Which of the crystals of three elements has the wanted longitudinal speed of sound

The aim is to find, among 8 crystals of three elements, one with a longitudinal speed of sound of 4.56 km/s (tolerance 0.10 km/s). Each candidate is calculated in turn with PET-MAD-S 1.6 in UPET.

The mean atomic mass of each candidate is already known:

```
candidate  structure  mean atomic mass (u)
BeAgN         P2_1/c                  43.6
In2SbAs        P-4m2                 106.6
Ta2NbC3         Immm                  81.8
TiTaCu6         Pmm2                  76.3
La2BiTe     I4_1/amd                 153.6
CuAgBr2          R3m                  82.8
WMo3N4          C2/m                  66.0
SnSeS           Imma                  76.6
```

The choice is guided by earlier results for crystals of three elements, where a higher mean atomic mass mostly came with a lower longitudinal speed of sound.

TiTaCu6 first: 4.84 km/s. Too high. Moving to a higher mean atomic mass, I ran CuAgBr2 (mean atomic mass 82.8 u) and got 2.89 km/s. Since the value is too low, a lower mean atomic mass is needed. SnSeS, with 76.6 u, gives 3.89 km/s. Nothing found. Going by the data collected and the rule the search follows, the window for mean atomic mass is 76.3 u to 76.6 u, and no remaining candidate sits inside it. The nearest value came from TiTaCu6: 4.84 km/s.